Calculations with PET-OMat-S in UPET 0.3.1 were used to find the biaxial strain in the (111) plane giving GaAs (zinc blende) a density of 5.27 g/cm³, within 0.02 g/cm³. The set of settings was fixed in advance at -4.5, -3, -1.5 and 0 %, so runs could be made at these values only.

At 0 %, the first run gave 5.04 g/cm³.

The result up to this point was too low, and stretching a crystal usually lowers its density. The search therefore went on with -1.5 %, which gave 5.16 g/cm³.

From the last two runs, a linear estimate pointed to about -2.9 %. At -3 %, the nearest setting available, the result was 5.28 g/cm³.

This was close enough to 5.27 g/cm³, and the search was closed after three runs.